The aim is to find the biaxial strain in the (001) plane at which the density of HgPBr (Cm) equals 5.97 g/cm³, within a tolerance of 0.01 g/cm³. The calculations use PBE+D3(BJ) in VASP. The set of settings at which calculations were possible is limited to -1.5, -0.75, 0, +0.75 and +1.5 %.

At 0 %, the initial run yields 6.04 g/cm³. Given that the present result is too high, and given that stretching a crystal usually lowers its density, the appropriate next setting is +1.5 %. It gives 5.90 g/cm³. The last two results, joined by a straight line, indicate a setting of about +0.75 %. The next run uses the closest available value, +0.75 %, and gives 5.97 g/cm³. With this result inside the tolerance, the search is complete after three runs.